Among 11 crystals that contain barium, which one has an elastic constant C11 of 128.62 GPa, within 9.00 GPa? To answer this, we calculate the elastic constant C11 with PET-MAD-S 1.6 in UPET 0.3.1, one candidate after another.

The mean nearest-neighbour distance of each candidate is known from earlier calculations. The values are listed below.

| candidate | structure | mean nearest-neighbour distance (Å) |
|---|---|---|
| BaB6 | Pm-3m | 1.954 |
| BaLu2Hf | P-6m2 | 3.268 |
| BaZn2TeC | P3m1 | 2.405 |
| BaLiGaF6 | P312 | 1.991 |
| BaSi2 | P4_332 | 2.758 |
| BaPbCl2F2 | R-3m | 2.827 |
| Ba4BiSb | I4mm | 3.550 |
| Ba2CdSe2F2 | P-4m2 | 2.663 |
| BaAlSi | P-6m2 | 2.852 |
| Ba2TaBiO6 | Fm-3m | 2.230 |
| BaNa4S2Cl2 | P4/mmm | 2.784 |

Earlier results for crystals that contain barium show a pattern. Those with a larger mean nearest-neighbour distance mostly have a lower elastic constant C11. This guides the choice of candidates.

We begin with BaLu2Hf. The result is 48.39 GPa. The value is too low. A smaller mean nearest-neighbour distance is called for, so BaAlSi comes next (2.852 Å). The result is 124.55 GPa. This crystal meets the requirement, and the search ends.